We look for the biaxial strain in the (001) plane at which the mean nearest-neighbour distance of GaCuSe2 (I-42d) reaches 2.455 Å within 0.001 Å, and answer this with PBE calculations in GPAW. The available settings are 0, +1, +2 and +3 %, and no others.

The first run, at +3 %, gives 2.472 Å.

So far the result is too high, and stretching a crystal usually moves its atoms apart. The search therefore continues with +2 % and obtains 2.463 Å.

The last two runs, joined by a straight line, point to about +1.1 %. At +1 %, the nearest available setting, the result is 2.455 Å.

This is close enough to the target of 2.455 Å, which ends the search after three runs.